Screening crystals that contain selenium by mean nearest-neighbour distance

Using MACE-MPA-0 in MACE 0.3.16, we calculate the mean nearest-neighbour distance of 11 crystals that contain selenium one after the other until one of them comes within 0.04 Å of 1.87 Å. The mean atomic mass is known beforehand for all candidates and is given in the following table.

```
candidate      structure  mean atomic mass (u)
FeH2SeO5            C2/c                    24
Pt3P2Se2           I2_13                   115
HgPb2Se3            Immm                   142
Na2SeO4             Fddd                    27
Mg4Te2SeS            R3m                    58
LiYTeSe             P3m1                    76
Zn4Hg4TeSe3S4       P3m1                    97
Ca4Se3O            Pm-3m                    52
K2CdSe2O6           R-3m                    40
Fe4Sb2TeSe         P-6m2                    84
HgSnTeSe            Pmm2                   131
```

For crystals that contain selenium, earlier calculations show that the mean nearest-neighbour distance is mostly larger where the mean atomic mass is higher. We made use of this trend when choosing candidates. For HgPb2Se3, the first candidate, the calculated mean nearest-neighbour distance is 2.97 Å. To bring the value down, we take Ca4Se3O, which has a lower mean atomic mass (52 u). This gives 2.88 Å. Since the value is too high, the next choice is FeH2SeO5, with a lower mean atomic mass of 24 u. Its result is 1.50 Å. A straight-line estimate through the latest two results gives a mean atomic mass of about 32 u. Of the candidates not yet calculated, Na2SeO4 lies nearest, at 27 u, and yields 1.88 Å. Since this crystal meets the target, we stop here.